## Looking through crystals of four elements for a given formation energy

Which of 15 crystals of four elements has a formation energy of -1.075 eV/atom, within 0.100 eV/atom? To find out, the formation energy is calculated with PBE in CP2K for one candidate at a time. Before the search begins, the mean atomic mass is known for all candidates. The values are listed below.

```
candidate   structure  mean atomic mass (u)
Li2TaVO6           R3                  34.2
Cs2SnPbI6      Pmn2_1                 135.3
Sc2Al3BiO9       Cmmm                  34.9
Ca2TiSiO6      P4/mmm                  25.2
ZrCoNiSi2       I-4m2                  53.0
Sr2ZrVS6        P-3m1                  51.0
VAlSn2O8          I-4                  36.9
V2CoRhGe2      Pmn2_1                  68.2
TaBiN2Cl2        Cmmm                  81.5
ZnPbSbP          Pmm2                 106.3
Nb2MnCoSb2        R3m                  90.5
TiTaCN         P4/mmm                  63.7
AlGa4InSb6       P3m1                  95.9
KNaTa2O6       P4/mmm                  52.0
HfNbSi2O8       I-4m2                  38.0
```

To guide the choice, we rely on earlier results for crystals of four elements: in these, a higher mean atomic mass is mostly found together with a higher formation energy.

Starting with Ca2TiSiO6, we obtain a formation energy of -2.945 eV/atom.

To raise the value, the next candidate is TaBiN2Cl2, with a higher mean atomic mass, namely 81.5 u. Its result is -0.466 eV/atom.

From a straight line through the two latest results, the target should be near a mean atomic mass of 67.7 u. The nearest candidate left is V2CoRhGe2, at 68.2 u, with a result of -0.280 eV/atom.

Here the rule of thumb fails, since V2CoRhGe2 lies further from the target than before. Other factors besides the mean atomic mass play a part, and the search continues. Since the value is too high, we choose KNaTa2O6, which has a lower mean atomic mass of 52.0 u. The calculation yields -2.730 eV/atom.

A linear estimate based on the last two points places the target at a mean atomic mass of roughly 62.9 u. We therefore calculate TiTaCN, whose mean atomic mass of 63.7 u is closest, and obtain -1.134 eV/atom.

The result agrees with the target within the tolerance, so the search ends with this crystal.